In this exercise, the substitution energy of 9 germanium-doped crystals is calculated one at a time with PBEsol in the unnamed code until one comes within 0.1 eV of 0.8 eV.

Earlier calculations give the distance to the site's neighbours of each candidate, listed in the table below.

| candidate | crystal structure | defect | mean distance to neighbours (Å) |
|---|---|---|---|
| Ti2SnC | P6_3/mmc | Ge-doped, +1.6% biaxial strain in the (0001) plane, cell of 32 atoms | 3.031 |
| MgAlInO4 | R3m | Ge-doped, cell of 28 atoms | 1.914 |
| Zn2PN3 | Cmc2_1 | Ge-doped, cell of 36 atoms | 1.843 |
| WSi2 | P6_222 | Ge-doped, cell of 27 atoms | 2.641 |
| InS | – | Ge-doped, sheet, cell of 36 atoms | 2.491 |
| TaNbAsP | Imm2 | Ge-doped, cell of 36 atoms | 2.599 |
| W2Mo3Si3 | Ibam | Ge-doped, cell of 32 atoms | 2.585 |
| Ga2CuAsSe2 | I-4m2 | Ge-doped, cell of 54 atoms | 2.380 |
| LaGa2PtIr | Cmme | Ge-doped, cell of 30 atoms | 2.462 |

In earlier results for germanium-doped crystals, crystals with a larger distance to the site's neighbours mostly show a lower substitution energy. That is the rule used here to select candidates.

First, Ge-doped MgAlInO4 is calculated, giving 4.9 eV.

Too high. A larger distance to the site's neighbours is needed, so Ge-doped Ti2SnC (3.031 Å) is next, giving -0.1 eV.

Since the result is too low, we pick a crystal with a smaller distance to the site's neighbours, namely Ge-doped WSi2 (2.641 Å), and get 0.8 eV.

The search among the candidates therefore ends with this crystal, whose result lies within the tolerance.